We want the bulk modulus of AuSb2 (Pa-3) to be 108 GPa, within 2 GPa. The question is which pressure gives this. Calculations with PBEsol in VASP answer it. The allowed settings are 0, 2, 4 and 8 GPa. We cannot run a calculation at any other setting.

The first run is at 8 GPa. It gives 127 GPa. The first run used a setting at one end of the range, and its value is too high. Only settings on one side remain. The next run uses 2 GPa. It gives 98 GPa. Draw a straight line through the last two results. It meets the target near 4.1 GPa. We run at 4 GPa, the closest setting. The result is 108 GPa. The target of 108 GPa is reached within the tolerance. The search ends after three runs.